### Maximum zone-centre phonon frequency without LO shift across crystals of space group Cm: a screening study

Using MACE-MPA-0 in MACE, candidates from 13 crystals of space group Cm are calculated one after another to find a maximum zone-centre phonon frequency without LO shift of 559.28 cm⁻¹, within 30.00 cm⁻¹.

Each candidate's volume per atom, known from earlier calculations, appears in the following table.

```
candidate      volume per atom (Å³)
Nb5Se3S                       18.51
Mg2MoSiO7                     12.44
Sc4HfSi2GeO14                 12.84
MgCu2SiSe3S                   21.67
YAl2GaN4                      12.77
MgCoGe2N4                     12.93
CoNi2PdSi8                    13.99
GaIn5As3N3                    21.04
Bi2Sb2Te5Se                   34.53
La3ScO6                       16.84
AlGa2BN4                       9.88
B3AsPN                        10.63
Li2TaNbO6                     12.84
```

In earlier results for crystals of space group Cm, the maximum zone-centre phonon frequency without LO shift is mostly lower where the volume per atom is larger. This is used to choose the next candidate.

1. Starting with B3AsPN, the calculation gives 814.02 cm⁻¹.
2. Since the result is above the target, the next candidate has a larger volume per atom. The choice is La3ScO6 (16.84 Å³), which gives 549.07 cm⁻¹.

Its value matches the target of 559.28 cm⁻¹ within the tolerance, so the search ends here.